# Which share of Ti replaced by Zr gives TiO2 (I4_1/amd) the wanted lattice parameter a

The question here is which share of Ti replaced by Zr brings the lattice parameter a of TiO2 (I4_1/amd) to 3.90 Å, within 0.01 Å. I ran PET-OMAD-S in UPET to find it. The available runs cover 0, 25, 50, 75 and 100 % and nothing in between.

I start at 25 % and get 3.82 Å. The value is too low. With a single run I cannot tell the direction, so I make a second run at 0 %, which gives 3.77 Å.

A linear estimate gives about 65 %. The nearest available setting is 75 %, and there the value is 3.93 Å. By a linear estimate from the last two runs, the target lies near 61 %. I run the closest available setting, 50 %, and get 3.88 Å. Neither 50 % nor 75 % gives a result within the tolerance, although these neighbouring settings bracket the target of 3.90 Å. 50 % is the closer of the two, with 3.88 Å. If the value changes linearly between them, the target lies at about 60 %.